Here is the question. Which of these 9 crystals of space group P4/mmm has a density of 7.43 g/cm³, within 0.20 g/cm³? We calculate the density one candidate at a time, with PBEsol in VASP. Each candidate comes with a known mean atomic mass. The table shows these values.

| candidate | mean atomic mass (u) |
|---|---|
| AlCu3 | 54.4 |
| K2HCl | 28.7 |
| ZrVSi2 | 49.6 |
| ZnSiP2 | 38.9 |
| Cu2AgAu | 108.0 |
| Al2SbP | 51.7 |
| InCu2Ag | 87.4 |
| MnNi6Pd | 64.2 |
| SrNb2PbO6 | 57.7 |

Among crystals of space group P4/mmm, earlier results link the two properties. A higher mean atomic mass mostly comes with a higher density. That guides the next choice. The first candidate is InCu2Ag. Its density comes out at 9.67 g/cm³. The value is above the target. Next comes a crystal with a lower mean atomic mass: MnNi6Pd, at 64.2 u. Its result is 9.56 g/cm³. The result is too high, so the next mean atomic mass should be lower. ZrVSi2 has 49.6 u. It gives 4.92 g/cm³. The last two results define a straight line. That line reaches the target near a mean atomic mass of 57.5 u. So we take SrNb2PbO6, at 57.7 u, and get 7.33 g/cm³. This is close enough to 7.43 g/cm³. So this crystal is the one we wanted.